This entry determines the biaxial strain in the (0001) plane at which ZnCdHgS3 (P3m1) attains a minimum direct gap of 0.409 eV, within a tolerance of 0.003 eV. The calculations use WC and were run in FLEUR MaX-R8.1. Before these calculations, the structures were relaxed with a different method, PBEsol. The available settings are restricted to -3.6, -2.4, -1.2 and 0 %, and no intermediate values can be computed.

The first run, at 0 %, gives 0.415 eV.

The first run used a setting at one end of the available range, and its result was too high. Only settings on one side therefore remain, and the next run uses −1.2 %, which gives 0.399 eV. The search ends without a setting that satisfies the tolerance. The closest result, 0.415 eV, belongs to 0 %. The target of 0.409 eV lies between the results for −1.2 % and 0 %, and a straight line between them meets it at about −0.5 %.